## A screen of crystals of four elements for a chosen minimum direct gap

To find which of 15 crystals of four elements reaches a minimum direct gap of 1.346 eV within 0.100 eV, the candidates are calculated in turn with LDA in GPAW. The table below lists the volume per atom of each candidate, taken from earlier calculations.

| candidate | structure | volume per atom (Å³) |
|---|---|---|
| BaCdSbF | P4/nmm | 24.021 |
| CaScGaC2 | P-4m2 | 15.843 |
| Al2GaInN4 | I-4 | 11.611 |
| ZrHfNi2Sn2 | R3m | 17.913 |
| ScTaSn2O6 | Fm-3m | 12.757 |
| K2WPbF12 | Cmmm | 15.994 |
| Al2GaSb2P | Imm2 | 25.182 |
| Al2Ga2As3P | Pm | 21.763 |
| Li2SbPO6 | R-3 | 8.588 |
| Sr2TaGaO6 | I4/m | 11.931 |
| GaBAsN | P-6m2 | 15.605 |
| MgTiB2O6 | R-3 | 8.801 |
| Hf4CoIr3Sb4 | P-43m | 19.409 |
| RbNaPb2F6 | P4/mmm | 18.930 |
| Rb2AlInSe4 | I-42m | 27.003 |

Among crystals of four elements, a larger volume per atom has mostly gone with a smaller minimum direct gap in earlier results. This trend guides the choice of candidates.

The search begins with Al2GaInN4, which gives 2.248 eV.

The last result exceeds the target, so K2WPbF12 is calculated next, with a larger volume per atom of 15.994 Å³. It gives 2.368 eV.

The calculation for K2WPbF12 did not follow the rule of thumb and moved away from the target. This means the volume per atom does not account for everything, and further candidates are tried. To bring the value down, the next candidate should have a larger volume per atom. The choice is Al2Ga2As3P, at 21.763 Å³, which gives 1.300 eV.

With this result inside the tolerance, the crystal is identified, and the workflow stops after three runs.